This search looks for the biaxial strain in the (10-10) plane that brings the strain normal to the plane of YScAl2O6 (P-3m1) to −1.175 %, within 0.200 %, using PBEsol in GPAW. Calculations are available at -2.4, -1.2, +1.2 and +2.4 % and at no other settings.

The first run, at +2.4 %, gives −2.302 %. Next run: −1.2 %, chosen because the value is too low and a crystal that is stretched in a plane usually gets thinner across it. It gives 1.200 %.

Drawing a straight line through the last two results puts the target near +1.2 %. Next run at +1.2 %, the nearest available, gives −1.167 %. Close enough to −1.175 %, and the search stops here.